**Target density among crystals of three elements**

We look among 12 crystals of three elements for a density of 2.67 g/cm³ within 0.20 g/cm³, calculating one candidate after another with PBEsol in VASP 6.6.1. Candidates with their known mean atomic mass:

| candidate | mean atomic mass (u) |
|---|---|
| GaInAs2 (Ima2) | 83.60 |
| AgHgF3 (cubic perovskite) | 73.09 |
| PbTeI6 (P1) | 137.03 |
| AgGaS2 (I-42d) | 60.43 |
| SrSiH6 (R-3) | 15.22 |
| Al7GaO12 (P1) | 22.53 |
| Cs3ScCl6 (Fm-3m) | 65.64 |
| Ta3In2Se6 (P-6m2) | 113.30 |
| YCuCl4 (P4/mmm) | 49.04 |
| KNbO3 (cubic perovskite) | 36.00 |
| Mg2BeS3 (C2) | 25.63 |
| NaCaF3 (cubic perovskite) | 24.01 |

For crystals of three elements, earlier results link a higher mean atomic mass mostly to a higher density. The next candidate is picked accordingly. The first candidate is Al7GaO12, with a density of 4.30 g/cm³. To come down, the search turns to a lower mean atomic mass: SrSiH6 (mean atomic mass 15.22 u) yields 2.75 g/cm³. So this crystal is the one sought.